**Tuning the lattice parameter a of PtSi (Pnma) by share of Si replaced by Pb**

Using the unnamed code with HSE06, I looked for the share of Si replaced by Pb at which the lattice parameter a of PtSi (Pnma) came to 5.84 Å, allowing a deviation of 0.03 Å. I was limited to runs at 0, 6.25, 12.5 and 25 %, so no intermediate settings were tried.

At 0 %, the first result was 5.58 Å. The result from the first run, made at an end setting, was too low. Because no setting existed past that end, the search could only continue in one direction, and 6.25 % gave 5.71 Å. A linear estimate from the previous two points gave about 12.5 %. I ran the nearest available setting, 12.5 %, which gave 5.78 Å. Still not far enough, though the direction was right, so I continued to 25 %. That gave 5.91 Å. No setting hit the target. The results for 12.5 % and 25 %, which are neighbours among the available settings, bracketed 5.84 Å, but neither was within the tolerance. The closest was 12.5 % at 5.78 Å, and a straight line between the two results reaches the target at about 18.3 %.